Which of 8 crystals that contain sulfur has a density of 7.0 g/cm³, within 0.2 g/cm³? Candidates are calculated one at a time with PBE in Quantum ESPRESSO.

The table gives the known mean atomic mass for every candidate.

```
candidate,structure,mean atomic mass (u)
SrHfSb2S2,P4mm,95.62
GeS,rock salt,52.34
Sc2BeP2S,P-6m2,32.16
BaHfS3,P6_3/mmc,82.40
Zn4BeS5,I-4m2,43.08
InPS4,I-4,45.67
RbLiSO,P3m1,35.12
Pt3Pb2TeS,R3m,165.61
```

Earlier results for crystals that contain sulfur show that those with a higher mean atomic mass mostly have a higher density. This guides the choice among the candidates.

The first candidate is Sc2BeP2S, with a density of 2.5 g/cm³.

The value lies below the target. The next choice is SrHfSb2S2, with a higher mean atomic mass of 95.62 u. It gives 6.4 g/cm³.

This result is too low, so the next candidate should have a higher mean atomic mass. It is Pt3Pb2TeS, with a mean atomic mass of 165.61 u, and gives 11.6 g/cm³.

The search ended without a match after three runs. Based on the results so far and the search rule, the sought crystal should have a mean atomic mass between 95.62 u and 165.61 u. None of the untried candidates falls in this range. The closest result was that of SrHfSb2S2, with 6.4 g/cm³.